**Tuning the volume per atom of Si3Ge5 (P3m1) by adjusting the pressure**

Which pressure gives Si3Ge5 (P3m1) a volume per atom of 21.15 Å³, within 0.07 Å³? To find out, we ran Tersoff calculations in LAMMPS at several settings. We were able to run the calculations at 0, 2, 4 and 6 GPa, and at no other settings.

Starting at 6 GPa, we obtain 20.29 Å³.
With the value too low, the choice of the next setting follows from the fact that pressure lowers the volume per atom. Accordingly, 4 GPa is tried next, and it yields 20.68 Å³.
Drawing a straight line through the two most recent points gives roughly 1.6 GPa for the target. The closest setting we can use is 2 GPa, and it yields 21.12 Å³.
The search is therefore complete after three runs.